## Finding the pressure at which CdSe (wurtzite) reaches a target lattice parameter c

The question here is at which pressure the lattice parameter c of CdSe (wurtzite) reaches 6.928 Å, within 0.007 Å. Calculations with rSCAN in GPAW 26.7.0 are used to answer it. Only the settings 0, 1, 2 and 4 GPa were available for the runs.

With 0 GPa as the first setting, the result is 7.072 Å. It is known that pressure usually shortens the lattice parameters. With the present value too high, the next run therefore uses 2 GPa, which yields 6.993 Å. The last two runs, joined by a straight line, place the target at about 3.6 GPa. At 4 GPa, the nearest setting to that, the result is 6.926 Å. Since this result is close enough to the target of 6.928 Å, the search ends.